Data on crystals that contain aluminium: selection by band gap

Among 9 crystals that contain aluminium, a crystal with a band gap of 2.17 eV, within 0.09 eV, is sought. Calculations with r2SCAN in VASP are carried out for one candidate after another.

The mean nearest-neighbour distance of each candidate, known from earlier calculations, is listed in the following table.

| candidate | mean nearest-neighbour distance (Å) |
|---|---|
| Al2In4B2SbAs7 (Amm2) | 2.348 |
| BaAlPb (P-6m2) | 3.083 |
| TaAlPb2O6 (Pmm2) | 2.072 |
| Al2In3AsP2N2 (Pm) | 2.194 |
| Al3Cu2Ag2 (I4mm) | 2.588 |
| Al2Cu (P-3m1) | 2.554 |
| AlGaIn2S5O (Cm) | 2.272 |
| Al3AsP2 (Cm) | 2.383 |
| ScAlN2 (Pmn2_1) | 1.944 |

In the earlier results for crystals that contain aluminium, the band gap was mostly smaller for crystals whose mean nearest-neighbour distance is larger. This trend guided the order in which candidates were examined.

The calculation for the first candidate, Al2In3AsP2N2, yields 0.00 eV. The last value lies below the target. Moving to a smaller mean nearest-neighbour distance, ScAlN2 (1.944 Å) is calculated, and 2.21 eV is obtained. The target 2.17 eV is thereby met, so this crystal was taken as the one looked for.